Aim: find which of 13 crystals of space group P3m1 has a mean nearest-neighbour distance of 1.897 Å, within 0.030 Å. The mean nearest-neighbour distance is calculated with PBEsol+D3(BJ) in GPAW, one candidate at a time.

Each candidate's mean atomic mass is already available:

| candidate | mean atomic mass (u) |
|---|---|
| ZnPbAsP | 95 |
| GaIn5As3P3 | 80 |
| SiC | 20 |
| B3SbAsP | 43 |
| GaAlAs2 | 62 |
| Pb2SbI | 166 |
| GaIn2AsP2 | 73 |
| GaAlP2 | 40 |
| GaAlSb2 | 85 |
| Al2GaAsP2 | 43 |
| AlGa2P3 | 43 |
| GaAlN2 | 31 |
| Ga2InP3 | 58 |

Earlier data on crystals of space group P3m1: mean atomic mass and mean nearest-neighbour distance mostly rise together. So a higher mean atomic mass points to a larger mean nearest-neighbour distance. This guides the selection.

Start with AlGa2P3. The run gives 2.352 Å.

The result is too high. Next is a crystal with a lower mean atomic mass: SiC, with 20 u. It gives 1.879 Å.

This is the crystal we were looking for. No further candidate is needed.